We want an electronic permittivity of 3.53 for SiO2 (rutile), within 0.01. The setting to change is the strain along [001] under uniaxial stress. All runs are PBE calculations in VASP. The available settings are -3, -1.5, 0, +1.5 and +3 %. Runs at any other setting are not possible.

Our first calculation is at 0 %. It yields 3.47. Too low. With only one point, the direction is unclear. A run at +3 % gives 3.53. The value matches 3.53 within the tolerance, and no further run is needed.